Setting the volume per atom of Ti (hcp) by biaxial strain in the (0001) plane

We need the biaxial strain in the (0001) plane that brings the volume per atom of Ti (hcp) to 17.78 Å³, within 0.02 Å³. Runs are made with MEAM in LAMMPS. We can run at 0, +0.8, +1.6 and +2.4 % and at no other setting.

We begin at 0 % and get 17.61 Å³. It is known that stretching a crystal usually gives it more volume. The value is too low, so +1.6 % is the next setting. It gives 17.94 Å³. By a straight line through the last two results, the target lies at about +0.82 %. Closest setting: +0.8 %. It gives 17.78 Å³. This falls within the tolerance, and the search is done.